Search for the biaxial strain in the (0001) plane that yields a specified density in WMoTe4 (P-3m1)

Runs at different values of the biaxial strain in the (0001) plane were performed with rev-vdW-DF2 in VASP 6.6.1 in order to bring the density of WMoTe4 (P-3m1) to 8.81 g/cm³, within 0.02 g/cm³. Runs are possible at -1.6, -0.8, 0, +0.8 and +1.6 % only, and no other settings were considered.

Starting at +1.6 %, the calculation yields 8.41 g/cm³. The last value was found to be too low. This points to the side of +0.8 %, because stretching a crystal usually lowers its density, and a value of 8.51 g/cm³ was obtained with that setting. A linear estimate from the last two runs places the target at about −1.60 %. The calculation is therefore performed at −1.6 %, the closest available setting, and yields 8.82 g/cm³. The search ends at −1.6 %, which gives 8.82 g/cm³ and thus meets the target after three runs.